This example shows how to search for the pressure that brings the lattice parameter a of Si4Ge2SnC3 (R3m) to 3.4772 Å, within 0.0030 Å. Each run is a GFN1-xTB calculation in tblite 0.8.0. Only the following settings are available for the runs: 0, 1.5, 3 and 4.5 GPa.

The first run, at 0 GPa, gives 3.5301 Å. So far the value is too high. Since pressure usually shortens the lattice parameters, the next setting to try is 1.5 GPa, which gives 3.5113 Å.

Using a linear estimate based on the last two runs, the target should lie at about 4.2 GPa. We try 4.5 GPa, the nearest available setting, which gives 3.4776 Å. This is within the tolerance, so the search ends here.